The pressure giving a lattice parameter c of 5.417 Å ± 0.010 Å for CsSnI2Cl (P4/mmm) is sought. Runs are made with PBE in GPAW. Runs are possible only at the following settings: 0, 1, 2 and 4 GPa.

A first run at 0 GPa gives 5.560 Å.
Result so far: too high. It is known that pressure usually shortens the lattice parameters. Accordingly, 1 GPa was run next and gave 5.478 Å.
The last two runs, joined by a straight line, put the target near 1.7 GPa. At 2 GPa, the nearest available setting, 5.411 Å is obtained.
At 2 GPa, 5.411 Å lies within the tolerance. The search ends after three runs.